The strain along [100] under uniaxial stress at which YSc5N6 (C2/m) attains a prescribed mean nearest-neighbour distance

The aim is to determine the strain along [100] under uniaxial stress at which the mean nearest-neighbour distance of YSc5N6 (C2/m) reaches 2.222 Å to within 0.001 Å. The question is addressed through calculations with PBEsol in the unnamed code. Runs were possible at 0, +1, +2 and +3 % only, and the discussion below is confined to these settings.

A first run is made at +2 %, yielding 2.230 Å. At 0 %, the calculation gives 2.212 Å. This setting was selected because the preceding value was too high and because stretching a crystal usually moves its atoms apart. A linear estimate based on the last two runs places the target near +1.1 %. The closest setting that can be used is +1 %, and there the result is 2.222 Å. The result agrees with the target of 2.222 Å to within the tolerance, so no further runs are required.